### Finding the biaxial strain in its plane that gives HfVSe4 (single layer) a desired mean nearest-neighbour distance

The question addressed here is at which biaxial strain in its plane the mean nearest-neighbour distance of HfVSe4 (single layer) reaches 2.544 Å, within 0.001 Å, and it is answered by PBEsol calculations in VASP. Calculations are available only at 0, +1, +2 and +4 %, so the answer can be given only in terms of these settings.

The first setting tried is +4 %, which gives 2.561 Å.

It is established that stretching a crystal usually moves its atoms apart. As the value found up to this point is too high, the search continued at +1 %, where the calculation gave 2.542 Å.

The results at +1 % and +4 % bracket the target, and the next run accordingly uses +2 %, which lies between them. It yields 2.548 Å.

Since the target of 2.544 Å falls between the results at +1 % and +2 %, two adjacent settings, and neither is within the tolerance, the search concludes without a match. The nearer of the two is +1 %, which gave 2.542 Å, and a linear interpolation suggests that the target would be reached near +1.3 %.

The table below summarises these runs, each listed in its place in the sequence of the work.

| strain (%) | mean nearest-neighbour distance (Å) |
|---|---|
| 4 | 2.561 |
| 1 | 2.542 |
| 2 | 2.548 |